At which pressure does the maximum zone-centre phonon frequency without LO shift of Ti (hcp) come to 250.95 cm⁻¹, within 4.00 cm⁻¹? The question is addressed by calculations with PBEsol, carried out in VASP. Calculations are available only at 0, 5, 10 and 15 GPa, so the question can be answered only for these settings.

At 0 GPa, the initial calculation yields 193.84 cm⁻¹. Because the opening run at the extreme end of the range already produced a value below the target, the search could move in one direction only. At 5 GPa the result was 219.30 cm⁻¹.

A straight line through the last two runs reaches the target at about 11.2 GPa. The nearest available setting is 10 GPa, which gives 240.75 cm⁻¹. Although the last step went the right way, it fell short, so the next run is made further on at 15 GPa. It yields 259.32 cm⁻¹. The target 250.95 cm⁻¹ falls between the results for 10 GPa and 15 GPa, which are adjacent settings. Both miss the tolerance. Closest: 15 GPa, at 259.32 cm⁻¹. A straight line between the two results crosses the target near 12.7 GPa.